For Si2GeO6 (C222), the biaxial strain in the (010) plane is varied until the calculated volume per atom equals 14.73 Å³ within 0.02 Å³. All runs use PBE+D3(BJ) in CP2K. Calculations are available only at the settings -2, -1, 0, +1 and +2 %.

The search begins at +2 %, where the result is 14.84 Å³.

The value so far is too high. Since stretching a crystal usually gives it more volume, the next run used 0 %, which gave 14.64 Å³.

The last two results, joined by a straight line, point to about +0.9 %. Since the nearest available setting is +1 %, the next run is made there. It gives 14.74 Å³.

The result falls within the tolerance, which ends the search after three runs.